Calculations with the unnamed code, using PBEsol, are performed candidate by candidate in order to find which of 10 films with (100) faces that contain silicon has a work function of 4.71 eV, within 0.05 eV.

Earlier calculations give the mean nearest-neighbour distance of each candidate, as listed in the table below.

| candidate | crystal structure | film | mean nearest-neighbour distance (Å) |
|---|---|---|---|
| NiSi(100) | Pmmn | 13.3 Å | 2.304 |
| YMnSi(100) | P4/nmm | 5.8 Å | 2.520 |
| HfNi2Si2(100) | I4/mmm | 7.4 Å | 2.334 |
| Sc2AlSi2(100) | P4/mbm | 13.1 Å | 2.539 |
| VReSi2Ge2(100) | – | 8 Å, Ge at the surface | 2.557 |
| NiPdSiGe(100) | Pmn2_1 | 5.2 Å | 2.306 |
| YCu2Si2(100) | I4/mmm | 7.9 Å | 2.449 |
| Hf2TaSi2(100) | P4/mbm | 10.2 Å | 2.567 |
| CoNiIrSi6(100) | Imm2 | 3.8 Å | 2.298 |
| NbSiAs(100) | P4/nmm | 7.0 Å | 2.557 |

Among films with (100) faces that contain silicon, a larger mean nearest-neighbour distance has generally gone together with a smaller work function in earlier results. The search makes use of this.

The first candidate is Hf2TaSi2(100), whose work function comes out at 4.07 eV.

As the result falls short of the target, the next candidate should have a smaller mean nearest-neighbour distance. HfNi2Si2(100), with 2.334 Å, yields 4.74 eV.

The target of 4.71 eV is matched to within the tolerance, and the search among the crystals stops here.